### Finding a wanted longitudinal speed of sound among crystals of two elements

Using PET-OMat-S in UPET, I calculate the longitudinal speed of sound of one candidate at a time until one of 13 crystals of two elements reaches 6.300 km/s, within 0.200 km/s. Earlier calculations give the mean nearest-neighbour distance of each candidate, listed in the table below.

```
candidate            mean nearest-neighbour distance (Å)
Cr5Fe (Cmmm)                                        2.45
MgPb3 (P-6m2)                                       3.34
ScIr3 (Cu3Au type)                                  2.79
TaCo2 (cubic Laves)                                 2.51
AlPt3 (Cu3Au type)                                  2.77
MgH2 (rutile)                                       1.94
GaN (rock salt)                                     2.14
LaZn (CsCl type)                                    3.26
VPt8 (I4/mmm)                                       2.72
YIn3 (Cu3Au type)                                   3.30
IrBi3 (Im-3)                                        2.75
Co7Ni (Fm-3m)                                       2.48
FeRu (R-3m)                                         2.62
```

Among crystals of two elements, a larger mean nearest-neighbour distance mostly goes with a lower longitudinal speed of sound, as earlier results show. This tells me which candidate to try.

1. My first calculation is for Cr5Fe, and it gives 6.533 km/s.
2. The result lies above the target. Next I take TaCo2, with a larger mean nearest-neighbour distance of 2.51 Å, and obtain 5.292 km/s.
3. Too low, so the next candidate should have a smaller mean nearest-neighbour distance. I pick Co7Ni, with 2.48 Å, which gives 5.769 km/s.

The search ends without a match. The rule that guided it, together with the results so far, places the wanted mean nearest-neighbour distance between 2.45 Å and 2.48 Å, and I have no untried candidate in that interval. Of the crystals I computed, Cr5Fe came closest at 6.533 km/s.